In4Sb2AsP (Cm): adjusting biaxial strain in the (001) plane to reach a wanted density

The aim here is a density of 5.113 g/cm³ for In4Sb2AsP (Cm), accurate to 0.007 g/cm³, and the setting to vary is the biaxial strain in the (001) plane. All runs use MACE-MPA-0 in MACE. We should keep in mind that runs can only be made at the following settings: 0, +1, +2 and +3 %.

At 0 %, the starting point, the result is 5.244 g/cm³. The value so far is too high. Since stretching a crystal usually lowers its density, the next setting should lie on the side this indicates, and so we take +2 %, which gives 5.152 g/cm³. If we draw a straight line through the last two points, it meets the target near +2.8 %. We take +3 %, the closest setting we have, and obtain 5.110 g/cm³. This result is within the tolerance, so the search is finished.

It helps to have the runs side by side, so here they are in the order in which they were performed.

| strain (%) | density (g/cm³) |
|---|---|
| 0 | 5.244 |
| 2 | 5.152 |
| 3 | 5.110 |